Searching over the strain along [11-20] under uniaxial stress for a target transverse strain in BN (R3m)

Here the aim is to adjust the strain along [11-20] under uniaxial stress until the transverse strain of BN (R3m) comes within 0.020 % of -0.207 %. Each run is a calculation with r2SCAN+rVV10 in VASP 6.6.1. The calculations can be carried out only at the following settings: -2, -1, +1 and +2 %.

At -2 %, the calculated value is 0.186 %. Our result is too high, and we use what is known to decide the next step. As a crystal that is stretched in one direction usually shrinks across it, the appropriate setting is +1 %. With it we obtain -0.099 %. If we draw a straight line through the last two runs, it meets the target at roughly +2.1 %. We therefore take the nearest available setting, +2 %, and obtain -0.211 %. The value agrees with the target of -0.207 % within the tolerance, which concludes the search after three runs.